**Finding which of the sheets that contain selenium reach a wanted electron affinity**

The question is which of 8 sheets that contain selenium has an electron affinity within 0.040 eV of 4.369 eV. Calculations with PBE in GPAW are made for one candidate after another. The geometries used here come from an earlier relaxation with PBEsol. The candidates are listed below together with their band gap. Each value is taken from earlier calculations.

| candidate | band gap (eV) |
|---|---|
| GaIn5Te5Se | 1.241 |
| PtSe2 | 1.409 |
| As2Se2S | 1.520 |
| CdBiSe2Cl | 0.801 |
| MgAl2Se4 | 1.363 |
| Bi3SbTe3Se3 | 0.497 |
| PdSeO3 | 1.187 |
| Sb2Se3 | 0.776 |

The choice of candidates rests on earlier results for sheets that contain selenium. In these, the electron affinity is mostly smaller where the band gap is larger.

1. Beginning with MgAl2Se4, the calculated electron affinity is 3.317 eV.
2. A result that is too low calls for a smaller band gap. The candidate Bi3SbTe3Se3 has 0.497 eV. It yields 4.787 eV.
3. Line through the last two results: band gap ≈ 0.743 eV. Nearest candidate left is Sb2Se3 at 0.776 eV. It gives 4.344 eV.

This value is within the tolerance. The search thus ends after three runs with this crystal.